Searching crystals that contain gallium for a target longitudinal speed of sound

The task is to find which of 11 crystals that contain gallium has a longitudinal speed of sound of 5.30 km/s, within 0.09 km/s. We calculate the longitudinal speed of sound for one candidate at a time with PET-OMAD-S in UPET 0.3.1. We start from the mean nearest-neighbour distance of each candidate, which earlier calculations provide. The table shows the values.

```
candidate           mean nearest-neighbour distance (Å)
AlGa2As2P (I-4m2)                                  2.41
GaAgSnS4 (I-4)                                     2.34
AlGaCu (Pmmm)                                      2.49
Ga7Sb3As4 (R3)                                     2.50
Hf3Ga2Cu4 (P-62m)                                  2.51
GaCu6Sn (Pmm2)                                     2.56
Al2GaN3 (I4/mmm)                                   2.03
SrGa2P2 (P6_3/mmc)                                 2.55
Al3Ga3SbAs3P2 (Cm)                                 2.42
AlGa3In2N6 (P3m1)                                  1.96
Y2ScAlGaIn3N8 (Cm)                                 2.25
```

Earlier results for crystals that contain gallium show that those with a larger mean nearest-neighbour distance mostly have a lower longitudinal speed of sound. We use this to guide the choice.

The search begins with Al2GaN3. Its longitudinal speed of sound is 9.69 km/s. Too high. We pick GaCu6Sn, whose mean nearest-neighbour distance is larger at 2.56 Å, and obtain 4.49 km/s. Fitting a straight line to the last two results gives a mean nearest-neighbour distance of about 2.48 Å. The best match left is AlGaCu (2.49 Å), which comes out at 4.93 km/s. The last two results give a linear estimate of about 2.43 Å for the mean nearest-neighbour distance. Of the crystals still left, Al3Ga3SbAs3P2 is closest at 2.42 Å. Its result is 5.26 km/s. This is the one we were looking for, found after four runs.